Search for the pressure that brings the change in volume per atom of CaIrS2O (Cmcm) to -7.384 %, within 0.300 %, using MACE-MPA-0+D3(BJ) calculations in MACE 0.3.16. We are restricted to 2.5, 5, 7.5 and 10 GPa. Any other setting cannot be run.

First run at 10 GPa: -9.051 %.

A value below the target at the end of the range leaves only one direction open. The run with 7.5 GPa comes next and gives -7.531 %. That meets the target of -7.384 % within tolerance. No further runs needed.